The target was a minimum direct gap of 1.805 eV for InTlBrCl (P4mm), with a tolerance of 0.006 eV, and the setting to find was the strain along [001] under uniaxial stress. All runs used PBE in the unnamed plane-wave code. The set of settings open to calculation was -1, 0, +1 and +2 %, and nothing else.

The first run, at 0 %, gave 1.771 eV.

The result fell short of the target, and I did not yet know which way to go, so I ran +1 % next to find out. It gave 1.807 eV.

That was within the tolerance of the target, so the search stopped there.

An interpolation between the calculated points gave about +0.94 % for exactly 1.805 eV.